**Pressure needed for a chosen volume per atom in Ba2LaTaO6 (C2/m)**

Question: at which pressure does the volume per atom of Ba2LaTaO6 (C2/m) come to 15.635 Å³, within 0.050 Å³? I answer it with r2SCAN calculations in the unnamed code. I can only run the calculation at 0, 2.5, 5 and 10 GPa.

At 0 GPa the result is 16.189 Å³. Current result: too high. Because pressure lowers the volume per atom, the next setting is 5 GPa. It gives 15.623 Å³. That is within the tolerance, so I stop here. By interpolation, I estimate 15.635 Å³ at about 4.89 GPa.